Ionisation energy across films with (100) faces

Goal: find, among 14 films with (100) faces, a crystal whose ionisation energy is 4.1 eV within 0.1 eV. Calculations use HSE06 in the unnamed plane-wave code, one candidate at a time. From earlier runs, the band gap of each candidate is as follows.

```
candidate,crystal structure,film,band gap (eV)
Ca2SnO4(100),Pbam,8.6 Å,2.949
Ag2GeTeS2(100),Imm2,8.3 Å,2.011
Al2CuAgTe4(100),I-42m,12.1 Å,1.383
Sr5TeSe4(100),I4/m,5.0 Å,3.204
SrO2(100),Cmcm,10.3 Å,3.958
Mg2CdSeS2(100),Cmc2_1,6.2 Å,3.658
LaZnPO(100),P4/nmm,6.0 Å,1.344
Sr2MgSb2(100),Cmc2_1,7.1 Å,0.760
GeSn4Te5(100),I4,19.7 Å,0.942
Cu2GeSe2S(100),Cmc2_1,5.8 Å,1.867
In2CuAgTe2Se2(100),C2,15.2 Å,1.399
Mg2Zn2HgSe5(100),I-4m2,4.1 Å,2.685
Cd2SiSnP4(100),I-4,14.4 Å,1.556
SrCu2SiS4(100),I-42m,9.2 Å,2.520
```

Guiding the choice: in earlier results for films with (100) faces, those with a larger band gap mostly had a higher ionisation energy.

Starting with Mg2CdSeS2(100), the result is 6.7 eV. Above target, so the next pick is Sr2MgSb2(100), whose band gap, 0.760 eV, is smaller. Result: 4.0 eV. This is the crystal we were looking for, so the search stops here.